Searching over the biaxial strain in the (0001) plane for a chosen density of Sc3Zn2AlO8 (R-3m)

To find the biaxial strain in the (0001) plane at which the density of Sc3Zn2AlO8 (R-3m) comes to 4.380 g/cm³ (within 0.009 g/cm³), I ran PET-MAD-S 1.6 calculations in UPET 0.3.1. As for the grid, it covers -1, 0, +1 and +2 % and nothing in between, since no other settings could be run.

A first run at 0 % yields 4.439 g/cm³. The value so far is too high. Since stretching a crystal usually lowers its density, the next setting to try is +1 %, which gave 4.379 g/cm³.

That is within tolerance of the target, so the search stops here. By interpolation between the runs, the setting for exactly 4.380 g/cm³ is near +0.98 %.